Using r2SCAN+rVV10 in VASP, I calculate the effective hole mass of 12 crystals that contain indium one at a time until one gives 0.349 mₑ within 0.010 mₑ. The calculations start from structures previously relaxed with r2SCAN+D3(BJ). The table gives the minimum direct gap of each candidate, taken from earlier calculations.

| candidate | structure | minimum direct gap (eV) |
|---|---|---|
| GaInSe2 | P-3m1 | 0.91 |
| Ga3In5Se5S3 | Pm | 1.06 |
| InSbTe2Se | R3m | 0.42 |
| Ga7InSe8 | P3m1 | 1.23 |
| Ga2In4TeSe5 | Cm | 0.70 |
| GaInSeS | R3m | 1.27 |
| InB6N7 | Fmm2 | 3.84 |
| GaIn3Se3S | P3m1 | 0.91 |
| InB4As2N3 | Cm | 1.11 |
| InS | P6_3/mmc | 1.26 |
| In8Se5S3 | Cm | 1.00 |
| In6Te2Se3S | Cm | 0.80 |

I chose candidates with this in mind: among crystals that contain indium, earlier results show that the effective hole mass is mostly larger where the minimum direct gap is larger.

Starting with InB6N7, I obtain an effective hole mass of 1.171 mₑ.

Too high, so next comes InB4As2N3 with a smaller minimum direct gap of 1.11 eV, giving 0.525 mₑ.

Since the value is above the target, I choose InSbTe2Se, whose minimum direct gap is smaller at 0.42 eV. Its result is 0.352 mₑ.

This crystal meets the target of 0.349 mₑ, which ends the search.